Among 15 crystals of space group P2, I looked for one with a maximum zone-centre phonon frequency without LO shift of 880 cm⁻¹ to within 20 cm⁻¹. The calculations were done with PET-MAD-S 1.6 in UPET, one candidate at a time. Here are the candidates with their mean atomic masses, which are known in advance:

```
candidate    mean atomic mass (u)
AlAuMo2O8                    45.3
HfTiMoSi6                    54.5
ZnCdW2O8                     56.1
NbVMoSi6                     45.4
ZrTiNb4Si12                  47.1
AlCuMo2Se8                   76.2
TaNbSi4                      64.4
AlCuMo2S8                    44.9
AlCuMo2O8                    34.2
TiTaMoSi6                    54.8
TaNbAl4                      63.6
Si4GeSn3                     67.6
ZrWGe4                       94.3
TiTaVSi6                     49.8
NaAlMo2O8                    30.8
```

Among crystals of space group P2, a higher mean atomic mass has mostly gone with a lower maximum zone-centre phonon frequency without LO shift in earlier results. That helped decide which candidate to try. The first candidate was TaNbSi4, with a maximum zone-centre phonon frequency without LO shift of 390 cm⁻¹. That is too low, so the next candidate has a lower mean atomic mass: NaAlMo2O8, with 30.8 u. It gave 898 cm⁻¹. That matches the target of 880 cm⁻¹ within the tolerance, so this is the crystal I was looking for. It took two runs to find it.